Aim: the share of Te replaced by S that brings the density of ZnCd3Te4 (P-43m) to 5.041 g/cm³, within 0.060 g/cm³. Method: Stillinger-Weber in LAMMPS. I can run the calculations only at the following settings: 0, 25, 50, 75 and 100 %.

At 100 %, the first calculation yields 4.681 g/cm³.

I began at the extreme setting of the range. That result fell short of the target, which leaves only the settings on one side. With 50 % I get 5.401 g/cm³.

A straight line through the last two runs reaches the target at about 75 %. The nearest available setting is 75 %, which gives 5.070 g/cm³.

That meets the target of 5.041 g/cm³ within the tolerance, and the search ends after three runs.